We want the density of Y4Sb2Te3 (P-43m) to come to 5.34 g/cm³, within 0.05 g/cm³, and ask which pressure achieves this. The answer comes from PET-OMat-S calculations in UPET 0.3.1. Only the settings 0, 2, 4 and 8 GPa are open to calculation, and no values in between can be tried.

Our first calculation is made at 0 GPa. It gives 4.40 g/cm³. So far the value is too low. Physics gives a clear hint here: pressure raises the density. Following that hint, we move to 2 GPa and obtain 4.71 g/cm³. A linear estimate from the last two runs puts the target near 6.1 GPa. The nearest setting we can use is 8 GPa, and it gives 5.37 g/cm³. The search is finished, since this value is close enough to 5.34 g/cm³. It took three runs.